We look for the pressure that brings the Fermi velocity of TiN (rock salt) to 7.56 ×10⁵ m/s, within 0.01 ×10⁵ m/s, using PBEsol calculations in Quantum ESPRESSO 7.5. The accessible settings are limited to 0, 2.5, 5, 7.5 and 10 GPa.

First run: 0 GPa, giving 7.32 ×10⁵ m/s. An extreme setting was tried first, and its value is too low. The search therefore moves to the remaining side, starting with 2.5 GPa, which yields 7.38 ×10⁵ m/s. The last two runs give a linear estimate of about 10.0 GPa. At 10 GPa, the nearest available setting, the result is 7.56 ×10⁵ m/s. The target 7.56 ×10⁵ m/s is met within the tolerance, and the search ends.